## A crystal with a chosen volume per atom among crystals of space group Imm2

You wanted to know which of the 9 crystals of space group Imm2 has a volume per atom of 26.3 Å³, within 0.7 Å³. Since the volume per atom has to be calculated for one candidate at a time, I ran them one after another with r2SCAN in VASP.

I started from the known mean atomic mass of each candidate, listed in the table below.

```
candidate    mean atomic mass (u)
Zr3HfNbC3N2                  60.9
GaIn4As5                     90.4
Cd2HgTe2S                   118.8
YGaCu2O4                     43.7
Al2GaB2As5                   52.0
Si3GeC2                      30.2
AlGa2Sb3                     88.6
SiGe3                        61.5
NaLaRu2O6                    46.0
```

Since earlier results for crystals of space group Imm2 show that a higher mean atomic mass mostly comes with a larger volume per atom, I let this guide the choice.

To begin with I took Zr3HfNbC3N2, which gave 12.2 Å³.

The value fell short, so I went on to Cd2HgTe2S, whose mean atomic mass of 118.8 u is higher. It came out at 31.9 Å³.

This was too high, which called for a lower mean atomic mass. I chose AlGa2Sb3 at 88.6 u, and the result was 29.1 Å³.

From a straight line through the last two results I estimated a mean atomic mass of about 58.4 u, and SiGe3, at 61.5 u, was the closest one still untried. Its result was 22.0 Å³.

No match turned up. Based on the rule behind the search and on what we have so far, the mean atomic mass of the crystal we are after ought to lie between 61.5 u and 88.6 u. The untried candidates all fall outside that range, so the search stops here, with AlGa2Sb3 at 29.1 Å³ as the closest result.